Exercise: setting the density of Au2SiP2 (Cmcm) by changing the pressure

At which pressure does the density of Au2SiP2 (Cmcm) reach 8.834 g/cm³, within 0.020 g/cm³? We answer this with PET-OMAD-S calculations in UPET. In this exercise, calculations are limited to 0, 1.5, 3 and 4.5 GPa.

At 0 GPa, the first calculation gives 8.437 g/cm³. We move to 3 GPa, since the value so far is too low and pressure raises the density. This run gives 8.698 g/cm³. From a straight line through the last two points, the target should lie near 4.6 GPa. The closest setting we can use is 4.5 GPa, and there the result is 8.821 g/cm³. This is within the tolerance, so the search ends here.